rev-vdW-DF2 calculations in VASP are used to find the biaxial strain in the (0001) plane that gives Mo4Te6SeS (P3m1) a mean nearest-neighbour distance of 2.646 Å. A result within 0.001 Å counts as a match. No setting other than -1.6, -0.8, 0, +0.8 and +1.6 % is open for a run.

At 0 %, the first result is 2.652 Å. The value so far is too high. It is known that stretching a crystal usually moves its atoms apart. The next setting is therefore -0.8 %. It gives 2.647 Å. The result meets the target within the tolerance. No further runs are needed.